We search 10 crystals that contain platinum for a net spin moment per atom of 2.4 μB, allowing 0.1 μB. The candidates are calculated one after another with PBE+U, using VASP 6.6.1. The table below lists the volume per atom of every candidate, taken from earlier calculations.

| candidate | structure | volume per atom (Å³) |
|---|---|---|
| CrAgPtF6 | P31c | 14.0 |
| Gd2Al2Pt6P | Amm2 | 17.9 |
| MgMnPtO4 | Imma | 11.9 |
| GdGaPt | Pnma | 20.3 |
| BaGd2PtO5 | P4/mbm | 14.8 |
| EuPt4B | P6/mmm | 16.9 |
| MnPdPt2O6 | Cmmm | 11.7 |
| Sr6Cr5PtO18 | P3m1 | 12.4 |
| Gd2Pt7SiP3 | I-4m2 | 17.2 |
| Gd2MgPt9 | R3m | 18.4 |

The choice is guided by earlier results for crystals that contain platinum, in which a larger volume per atom mostly comes with a larger net spin moment per atom.

The search starts with EuPt4B, which gives 1.2 μB.

Since the value is too low, we choose GdGaPt, whose volume per atom is larger, at 20.3 Å³. Its result is 2.4 μB.

Since this result lies within the tolerance, this crystal is the one sought.